We have 11 crystals of space group R-3c and want one whose linear thermal expansion coefficient at 300 K is 18.12 ×10⁻⁶/K, give or take 1.00 ×10⁻⁶/K. The linear thermal expansion coefficient at 300 K is calculated with UPET 0.3.1 at the PET-OMAD-S level, one crystal at a time.

The table below lists the bulk modulus of each candidate, taken from earlier calculations.

```
candidate  bulk modulus (GPa)
LuBO3                   110.2
AlBO3                   204.0
Al2S3                    99.6
GaBO3                   197.2
NaNO3                    28.3
CdCO3                   100.2
In2S3                    77.1
AlF3                     37.0
AlCl3                    41.3
InF3                     18.4
Ga2O3                   211.3
```

Among crystals of space group R-3c, a higher bulk modulus has mostly gone with a smaller linear thermal expansion coefficient at 300 K in earlier results, and this helps us decide what to try next.

The search starts with GaBO3, for which we obtain 6.80 ×10⁻⁶/K.

That falls short of the target, so we choose a candidate with a lower bulk modulus, namely LuBO3 at 110.2 GPa. The calculation gives 10.49 ×10⁻⁶/K.

That is too low, so we pick a crystal with a lower bulk modulus: In2S3, whose bulk modulus is 77.1 GPa. It gives 9.89 ×10⁻⁶/K.

The result for In2S3 has moved away from the target, against the rule of thumb, so bulk modulus is not all that counts. We carry on with the search. We are below the target, so we go to AlF3, whose bulk modulus is lower at 37.0 GPa. This gives 22.73 ×10⁻⁶/K.

If we draw a straight line through the last two results, the target falls at a bulk modulus of roughly 51.4 GPa. The closest remaining candidate is AlCl3 (41.3 GPa), which gives 18.50 ×10⁻⁶/K.

This is close enough, so this crystal is our answer after five runs.